Searching crystals of three elements for a given transverse speed of sound

Which of 15 crystals of three elements has a transverse speed of sound of 3.50 km/s, to within 0.10 km/s? The transverse speed of sound is calculated with rigid-ion Morse in LAMMPS, one candidate at a time. The table lists the mean atomic mass of each candidate, which is already known.

\begin{tabular}{lr}
\hline
candidate & mean atomic mass (u) \\
\hline
SnSiO4 (Pmma) & 35 \\
ZrGeO4 (Pmn2\_1) & 38 \\
GeSnO4 (Pmmm) & 43 \\
Ba2Sn3O8 (C2/m) & 58 \\
SrTiO3 (P4/mbm) & 37 \\
Mg2ZrO4 (Imma) & 29 \\
Mg2Ge3O8 (C2/m) & 30 \\
MnSiO3 (R-3) & 26 \\
Mg2NiO3 (Immm) & 26 \\
Zn5CoO6 (Cm) & 40 \\
Co2Ni3O5 (R-3m) & 37 \\
MgCoO2 (R-3m) & 29 \\
Ba4CaO5 (I4/m) & 67 \\
Si3Sn2O10 (Imm2) & 32 \\
Mg2SiO4 (spinel) & 20 \\
\hline
\end{tabular}

Among crystals of three elements, a higher mean atomic mass has mostly gone with a lower transverse speed of sound in earlier results. The search uses this as a guide, within crystals of three elements. For SnSiO4, the first candidate, the transverse speed of sound is 2.91 km/s. That is too low, so next comes a crystal with a lower mean atomic mass: MnSiO3, at 26 u. It gives 3.58 km/s. This is the crystal in question, and the search ends.